Out of 13 crystals of space group Cm, one with an effective electron mass of 1.86 mₑ is wanted, within 0.03 mₑ. The effective electron mass of each candidate is calculated separately, with r2SCAN in VASP 6.6.1.

For each candidate, the band gap has been calculated before. These values are collected in the table below.

| candidate | band gap (eV) |
|---|---|
| AlIn4SbAs4 | 0.379 |
| Al5SbAs5P | 0.366 |
| AlGaIn4Sb2P4 | 0.880 |
| Al5Ga3Sb8 | 0.774 |
| MgZn6CdO8 | 1.282 |
| MgCd5SeS5 | 1.742 |
| Si4GeSn2PbO16 | 2.233 |
| AlGaIn3AsP4 | 1.335 |
| Zr2Si2SO7 | 3.272 |
| Al2In4SbP5 | 0.519 |
| Cd6TeSe2S3 | 0.936 |
| MnCdTe2 | 1.697 |
| Tl3AsSeS2 | 1.271 |

For crystals of space group Cm, earlier results indicate that the effective electron mass is mostly larger where the band gap is larger. The choice of candidates follows this trend. The first candidate is Al5SbAs5P, and its effective electron mass comes out at 0.34 mₑ. That is too low. A candidate with a larger band gap is needed, so Zr2Si2SO7 (3.272 eV) comes next and gives 1.86 mₑ. The result lies within the tolerance, which makes this the crystal the search set out to find.